We have been working through 12 crystals that contain tantalum to find one with a density of states near the Fermi level of 0.498 states/eV per atom, within 0.020 states/eV per atom, by calculating the density of states near the Fermi level of each candidate in turn with BLYP in SIESTA. The geometries entering these calculations come from an earlier relaxation with r2SCAN. For each candidate we already had the mean atomic mass, as shown in the following table.

```json
[
  {"candidate": "ZrTi2TaSi4", "structure": "Pmmm", "mean atomic mass (u)": 60},
  {"candidate": "TaNbN2", "structure": "Pmm2", "mean atomic mass (u)": 75},
  {"candidate": "TaN", "structure": "wurtzite", "mean atomic mass (u)": 97},
  {"candidate": "Ba2TiTaO6", "structure": "Fm-3m", "mean atomic mass (u)": 60},
  {"candidate": "Ta2Ni3", "structure": "P4/nmm", "mean atomic mass (u)": 108},
  {"candidate": "TaPd8", "structure": "I4/mmm", "mean atomic mass (u)": 115},
  {"candidate": "Ta5W", "structure": "Cmmm", "mean atomic mass (u)": 181},
  {"candidate": "TaW2MoP4", "structure": "Amm2", "mean atomic mass (u)": 96},
  {"candidate": "Ta2W2Mo3", "structure": "C2/m", "mean atomic mass (u)": 145},
  {"candidate": "Ta3Mo5", "structure": "Pmmm", "mean atomic mass (u)": 128},
  {"candidate": "TaW2MoN4", "structure": "Amm2", "mean atomic mass (u)": 88},
  {"candidate": "Ta2Nb4C3", "structure": "P-3m1", "mean atomic mass (u)": 86}
]
```

The selection was guided by the trend seen earlier for crystals that contain tantalum, in which a higher mean atomic mass mostly comes with a higher density of states near the Fermi level.

A first calculation, for Ta2Nb4C3, yielded a density of states near the Fermi level of 0.336 states/eV per atom. This is too low, so we turned next to a crystal with a higher mean atomic mass, namely Ta2Ni3, whose mean atomic mass is 108 u. It gave 0.511 states/eV per atom. This is the crystal that was sought, so the search ended here after two runs.